**Tuning the volume per atom of SiC (zinc blende) by biaxial strain in the (110) plane**

We seek the biaxial strain in the (110) plane for which the volume per atom of SiC (zinc blende) equals 10.485 Å³ within 0.030 Å³. The calculations are done with revPBE+D3 using SIESTA 5.4.2. Calculations could be carried out at 0, +1, +2 and +3 % and at no other settings.

Run one is at +1 %, with a result of 10.685 Å³.

The result so far is too high. It is known that stretching a crystal usually gives it more volume. The next run therefore uses 0 %. It gives 10.503 Å³.

This value meets the target of 10.485 Å³ within the tolerance. The search is complete.